Using SevenNet-l3i5 in SevenNet 0.13.0, we calculated the formation energy for one candidate at a time in order to find which of 11 crystals of three elements reaches -1.078 eV/atom within 0.100 eV/atom.

Prior calculations have established the mean nearest-neighbour distance of all the candidates, and we summarise them as follows.

```
candidate  structure  mean nearest-neighbour distance (Å)
FeCoNi2        F-43m                               2.4245
Ga2CO          P-6m2                               2.0452
Ni2AgSn2        P3m1                               2.6056
FeNiIr2       P4/mmm                               2.5501
Zn2SeS          P3m1                               2.4013
MnCoB2        Pmn2_1                               1.9694
Sc2Sn2O7       Fd-3m                               2.1012
Ca3BN3        P4/mmm                               1.9113
NaSnS2          Imma                               2.7213
TiSi3O8         P2/m                               1.8088
Fe2Co3Ni3       P4mm                               2.4612
```

For crystals of three elements, previous calculations indicate that those with a larger mean nearest-neighbour distance mostly also have a higher formation energy, and the next candidate was chosen on this basis.

1. The search started with MnCoB2, yielding -0.431 eV/atom.
2. Since the value was too high, TiSi3O8 was calculated next, its mean nearest-neighbour distance of 1.8088 Å being smaller. The result was -2.677 eV/atom.
3. A straight line through the last two results places the target at a mean nearest-neighbour distance of about 1.9231 Å. Of the remaining candidates, Ca3BN3 (1.9113 Å) comes closest, and it gave -1.116 eV/atom.

This crystal thus satisfies the target of -1.078 eV/atom and concludes the search.